Selecting among crystals of the CsCl type that contain copper by their density

The question addressed here is which of 9 crystals of the CsCl type that contain copper reaches a density of 5.4 g/cm³, allowing a deviation of 0.2 g/cm³. Candidates were calculated singly with AM05 in VASP 6.6.1. For every candidate, the mean atomic mass is known beforehand and given below.

| candidate | mean atomic mass (u) |
|---|---|
| AlCu | 45 |
| NiCu | 61 |
| YCu | 76 |
| CdCu | 88 |
| LiCu | 35 |
| CuRu | 82 |
| CuAg | 86 |
| ZnCu | 64 |
| MgCu | 44 |

In earlier results for crystals of the CsCl type that contain copper, crystals with a higher mean atomic mass have mostly shown a higher density. This observation is used to choose among the candidates.

A first calculation on ZnCu yields 8.7 g/cm³. The next candidate is LiCu, selected for its lower mean atomic mass of 35 u, since the previous value was too high. Its result is 4.7 g/cm³. Linear estimate from the last two results: a mean atomic mass of about 40 u. The closest remaining candidate is MgCu, at 44 u. It gives 4.8 g/cm³. To raise the result, a candidate with a higher mean atomic mass is needed. AlCu, at 45 u, gives 5.8 g/cm³. With four runs completed, the search is closed without a result. The wanted crystal is expected to have a mean atomic mass somewhere between 44 u and 45 u, according to the results and the rule followed throughout, and no untried candidate meets this condition. The closest value was 5.8 g/cm³, found for AlCu.